Using r2SCAN+D3(BJ) in VASP, we go through 13 crystals that contain arsenic one at a time, looking for a band gap of 1.50 eV within 0.07 eV. The structures used here had already been relaxed with PBEsol. The table below gives the mean atomic mass of each candidate, which is known beforehand.

| candidate | mean atomic mass (u) |
|---|---|
| CsRbCd8As6 (P2/m) | 97.9 |
| AlIn3Sb2As2 (Fmm2) | 95.6 |
| GaAl3As4 (P-43m) | 56.3 |
| Ga3AsP2 (P3m1) | 57.7 |
| SbAsTe2Se (Imm2) | 106.2 |
| AlInSbAs (Pmm2) | 84.6 |
| GaIn3As4 (P-43m) | 89.2 |
| Ga2BiAs (P3m1) | 105.8 |
| AlInAsP (P3m1) | 61.9 |
| Ga2AsP (P3m1) | 61.3 |
| In2SbAs (F-43m) | 106.6 |
| GaInAsP (I2_12_12_1) | 72.6 |
| Ag2PbAsP (P4mm) | 105.8 |

Earlier results give a guide for crystals that contain arsenic: when the mean atomic mass is higher, the band gap is mostly smaller. We begin with GaInAsP, which gives 0.89 eV. Below the target, so we choose GaAl3As4, whose mean atomic mass of 56.3 u is lower, and obtain 1.48 eV. This crystal meets the target, and we stop after two runs.